Which of 8 films with (110) faces that contain tellurium has a band gap of 1.32 eV, within 0.07 eV? Candidates are calculated one at a time with HSE06 in the unnamed code. We list the mean nearest-neighbour distance of the candidates in the table below. The values are taken from earlier calculations.

```
candidate      crystal structure    film  mean nearest-neighbour distance (Å)
MgZnTe2(110)               I-42d  11.1 Å                                2.659
GeSn4Te5(110)                 I4  13.9 Å                                2.912
Ga2GeTe(110)               I-42d   4.2 Å                                2.495
In2GeTe(110)               I-42d   9.0 Å                                2.694
ZnBeTe2(110)               I-42d   4.1 Å                                2.413
MgHgTe2(110)               I-42d   6.8 Å                                2.757
AuSbTe(110)                 C2/c  12.6 Å                                2.696
HgZnTe2(110)               I-42d  13.4 Å                                2.674
```

Among films with (110) faces that contain tellurium, a larger mean nearest-neighbour distance mostly goes with a smaller band gap. This is known from earlier results. We use it to choose the next candidate. Candidate 1 is HgZnTe2(110). Its band gap is 1.59 eV. Since the value is too high, AuSbTe(110) is taken next for its larger mean nearest-neighbour distance of 2.696 Å. The result is 0.72 eV. This result is too low, so the next candidate should have a smaller mean nearest-neighbour distance. It is In2GeTe(110), with a mean nearest-neighbour distance of 2.694 Å, and gives 1.30 eV. This crystal meets the target within the tolerance. The search is complete.